There are 16 crystals of space group C2/m to choose from. We want a Young's modulus of 263.6 GPa, with a tolerance of 9.0 GPa. UPET computes one candidate at a time with PET-OMat-S.

Earlier calculations give the volume per atom of each candidate. The table lists these values.

\begin{tabular}{lr}
\hline
candidate & volume per atom (Å³) \\
\hline
TaGaO4 & 12.9 \\
La2Sc2InN5 & 14.7 \\
ZnFeB8 & 8.2 \\
Ni2Cu3 & 11.3 \\
ZrVCo4Si4 & 13.0 \\
ZrNb2Ga9 & 16.6 \\
VZn2AsO7 & 12.5 \\
Ag3Mo5 & 16.4 \\
Ag3W5 & 16.6 \\
Sc4AlGaN6 & 10.8 \\
VMn3O8 & 9.9 \\
Zr2HfSn3N8 & 13.7 \\
Zr2HfCrN4 & 11.3 \\
Ti3VO8 & 10.6 \\
SrHfC4 & 13.9 \\
Ge8Se5S3 & 21.8 \\
\hline
\end{tabular}

The choice rests on earlier results for crystals of space group C2/m. There, a larger volume per atom mostly comes with a lower Young's modulus.

We start with VMn3O8. The result is 248.2 GPa. The value is too low. We choose ZnFeB8, whose volume per atom is smaller, at 8.2 Å³. It returns 266.1 GPa. This crystal fits. The search is complete after two runs.